# Search over biaxial strain in the (100) plane for the volume per atom of CuAuSn2 (Pnnm)

For CuAuSn2 (Pnnm), the biaxial strain in the (100) plane giving a volume per atom of 21.404 Å³, within 0.060 Å³, was sought. The runs used PET-OMat-S in UPET. Runs were available for -1.5, 0, +1.5 and +3 %, and only for these.

Starting at 0 %, the calculation returned 21.760 Å³. The result up to this point was too high, and stretching a crystal usually gives it more volume. The search accordingly moved to −1.5 %, where the value was 21.375 Å³. This lay close enough to 21.404 Å³, and the search was ended after two runs.